Using PBE in GPAW, the maximum zone-centre phonon frequency without LO shift is calculated candidate by candidate until one of the 10 crystals of three elements comes within 20 cm⁻¹ of 664 cm⁻¹.

For each candidate, the bulk modulus is already known from earlier calculations:

| candidate | structure | bulk modulus (GPa) |
|---|---|---|
| NaAgS | Pnma | 21.5 |
| Al3SbAs2 | P3m1 | 59.8 |
| SnPbTe2 | R-3m | 38.6 |
| In2AsP | R3m | 54.7 |
| Al2PN | Pmc2_1 | 124.6 |
| WSiC2 | P6_3mc | 221.1 |
| CuAuSn2 | P-3m1 | 76.0 |
| GaAlAs2 | P3m1 | 65.1 |
| HgCdSe2 | P-4m2 | 44.1 |
| SrMgS2 | R-3m | 59.0 |

Among crystals of three elements, a higher bulk modulus has mostly gone with a higher maximum zone-centre phonon frequency without LO shift in earlier results, and the search uses this as a guide.

First in line is SrMgS2, with a maximum zone-centre phonon frequency without LO shift of 271 cm⁻¹. Too low. The search turns to Al2PN, whose bulk modulus of 124.6 GPa is higher, and finds 653 cm⁻¹. This crystal is the one that was looked for, found after two runs.